The aim is to find, among 11 crystals of two elements, one with a density of 4.1 g/cm³, within a tolerance of 0.3 g/cm³. The calculations use HSE12 in VASP and are done one candidate at a time.

The table below gives the mean atomic mass of every candidate, which is known beforehand.

```
candidate         mean atomic mass (u)
AuSn (CsCl type)                   158
AuSn (NiAs type)                   158
TiSe (WC type)                      63
ScN (rock salt)                     29
CdTe (wurtzite)                    120
AlN (rock salt)                     20
TaPt (CsCl type)                   188
TiPt (CsCl type)                   121
HgTe (wurtzite)                    164
HfSe (WC type)                     129
InSb (wurtzite)                    118
```

In earlier results for crystals of two elements, the density was mostly higher when the mean atomic mass was higher. The next candidate is chosen with this in mind.

First we calculate AuSn (CsCl type), which gives 12.1 g/cm³. The value is too high, which points to a lower mean atomic mass. The next choice, TiSe at 63 u, yields 6.4 g/cm³. Drawing a straight line through the last two results, we expect the target near a mean atomic mass of 25 u. ScN, with 29 u, is the nearest remaining candidate and gives 4.3 g/cm³. That matches the target of 4.1 g/cm³, so this crystal is the one sought.